# The share of O replaced by S at which BeO (P4_2/mnm) reaches a chosen reflectance at 589 nm

At which share of O replaced by S does the reflectance at 589 nm of BeO (P4_2/mnm) reach 7.6 %, within 0.5 %? Calculations with PBEsol in VASP 6.6.1 answer this. Only the settings 0, 25, 87.5 and 100 % are available for the runs, so the answer has to be one of these.

The first run, at 87.5 %, gives 18.0 %. The value is above the target. With only one run, the direction is not yet known, so we try 100 % as well and obtain 18.1 %. The value moved away from the target. We therefore turn around and calculate at 25 %, which gives 11.7 %.

We are moving the right way but have not arrived yet, so we continue to 0 %. The result is 7.5 %. The search is therefore complete after four runs, with the result within the tolerance. For exactly 7.6 %, interpolation between the runs gives a setting of about 0.6 %.